**Finding a crystal with a wanted minimum direct gap among crystals that contain sulfur**

Among 12 crystals that contain sulfur, one with a minimum direct gap of 2.4 eV, within 0.1 eV, is sought. Candidates are calculated one at a time with HSE06+D3(BJ) in VASP 6.6.1. The crystal structures were relaxed beforehand with r2SCAN+D3(BJ). The known mean atomic masses of the candidates are listed below.

```
candidate  structure  mean atomic mass (u)
SiS2       CdI2 type                 30.74
HfS2       CdI2 type                 80.87
SO2             Aea2                 21.35
GeS2       CdI2 type                 45.58
GeS2          P3_121                 45.58
SeC2S2N2        Pnma                 27.88
ZrHfS4         P-3m1                 66.33
GeS2            Ibam                 45.58
P2S3          P2_1/c                 31.63
H8C9S         P2_1/c                  8.23
Sb2S3           Pnma                 67.94
HfS2            Pa-3                 80.87
```

Among crystals that contain sulfur, a higher mean atomic mass mostly goes with a smaller minimum direct gap, according to earlier results. The choice of candidate follows this.

The first calculation, for SeC2S2N2, gives 3.5 eV.

That is too high, so a crystal with a higher mean atomic mass comes next: ZrHfS4, with 66.33 u. It gives 2.4 eV.

This crystal is the one that was looked for, so the search ends here.